This section looks for the strain along [0001] under uniaxial stress at which ZrSiC2 (R3m) has a band gap of 0.964 eV. A deviation of 0.004 eV is allowed. The calculations use PBE in CP2K. The calculations can only be done at -0.8, 0, +0.8 and +1.6 %.

I started at -0.8 %. This gives 1.020 eV. A value above the target at the end of the range leaves only one direction open. The run with 0 % comes next and gives 0.992 eV. A linear estimate from the last two runs puts the target near +0.80 %. The closest setting I can use is +0.8 %. The result there is 0.964 eV. This value is close enough to 0.964 eV. No further runs are needed.